A wanted effective electron mass among crystals of space group P-3m1: work so far

My aim is a crystal among 13 crystals of space group P-3m1 with an effective electron mass of 0.28 mₑ, give or take 0.02 mₑ. I run PBEsol calculations in GPAW for one candidate after another. The crystal structures used here had already been relaxed with PBE before I ran these calculations. Before choosing, I collected the minimum direct gap of each candidate from earlier calculations, as shown in the following table.

| candidate | minimum direct gap (eV) |
|---|---|
| TiSiO4 | 3.25 |
| Sc2GaInO6 | 1.91 |
| Rb4AuIrC4 | 0.55 |
| ScGa2InO6 | 2.03 |
| AlInCu2S4 | 1.46 |
| AlInCu2Se4 | 0.55 |
| LaAl2BiO6 | 2.40 |
| CsLi3O2 | 2.04 |
| LaYAl2O6 | 3.54 |
| K5LiF6 | 5.83 |
| Mg2GeO4 | 3.28 |
| LaLuAl2O6 | 3.50 |
| Na5LiF6 | 6.08 |

For crystals of space group P-3m1, the effective electron mass is mostly larger where the minimum direct gap is larger, according to earlier results. This guided my choice.

Starting with LaLuAl2O6, I get 0.37 mₑ for the effective electron mass.

Since the result is too high, I moved to TiSiO4, whose minimum direct gap is smaller at 3.25 eV. The result is 1.24 mₑ.

The result for TiSiO4 moved away from the target, against the rule of thumb, so the minimum direct gap is not all that counts. I continue the search. Since the result is too high, I moved to Rb4AuIrC4, whose minimum direct gap is smaller at 0.55 eV. The result is 0.25 mₑ.

Since the result is too low, I moved to AlInCu2S4, whose minimum direct gap is larger at 1.46 eV. The result is 0.23 mₑ.

For AlInCu2S4 the value moved the wrong way, contrary to what the rule of thumb suggests. So the minimum direct gap does not decide everything, and I carry on. Since the result is too low, I moved to Sc2GaInO6, whose minimum direct gap is larger at 1.91 eV. The result is 0.28 mₑ.

This crystal is the one that matches the target of 0.28 mₑ, so the search is complete.